This section records a search for the pressure at which the density of B13N2 (R-3m) equals 2.65 g/cm³ to within 0.01 g/cm³. All runs used PET-MAD-S 1.6 in UPET. Only the settings 0, 4, 8 and 16 GPa are open to calculation here.

The first run, at 0 GPa, gives 2.61 g/cm³. So far the value is too low. Since pressure raises the density, I moved to 8 GPa, which gives 2.71 g/cm³.

A straight line through the last two runs reaches the target at about 3.2 GPa. The nearest setting available is 4 GPa, which gives 2.67 g/cm³. Between the adjacent settings 0 GPa and 4 GPa, the results bracket 2.65 g/cm³, but both miss it by more than the tolerance. The closest is 4 GPa, which gives 2.67 g/cm³. Interpolating linearly, I would expect 2.65 g/cm³ at about 2.7 GPa.